Target: a minimum direct gap of 2.025 eV, within 0.100 eV. Candidates: 8 crystals that contain nitrogen. Method: vdW-DF-cx in SIESTA, one candidate per run. Structures come from a prior relaxation with PBE. Known mean atomic masses of the candidates:

```
candidate  structure  mean atomic mass (u)
Zr3Si3N8         P-6                  33.6
Sc5AlN6         P31m                  28.0
ZnSnN2        Pna2_1                  53.0
Si2GeN4           Pm                  26.4
Hf3Si3N8         P-6                  52.3
Ti3Si3N8         P-6                  24.3
AlN         wurtzite                  20.5
Y2Al2BN5         R3m                  31.3
```

In earlier results for crystals that contain nitrogen, those with a higher mean atomic mass mostly have a smaller minimum direct gap. The choice of candidate follows this trend. First calculated is Si2GeN4: 3.480 eV. This is too high, so the next candidate has a higher mean atomic mass: Zr3Si3N8, at 33.6 u. It gives 2.087 eV. This crystal fits the target, and no further candidates are needed.